## Search over biaxial strain in the (001) plane for a chosen in-plane stress of RbBr (CsCl type)

I looked for the biaxial strain in the (001) plane that gives RbBr (CsCl type) an in-plane stress of -1.021 GPa, allowing 0.100 GPa either way. The calculations use LDA in ABINIT. The available runs cover -2, -1, +1 and +2 % and nothing in between.

My first calculation is at +1 %. It gives 0.487 GPa. At this point the value was too high, and it is known that more stretching needs more tensile stress. Following that, I tried -2 %, which gave -1.061 GPa. That is close enough, so no further runs were needed.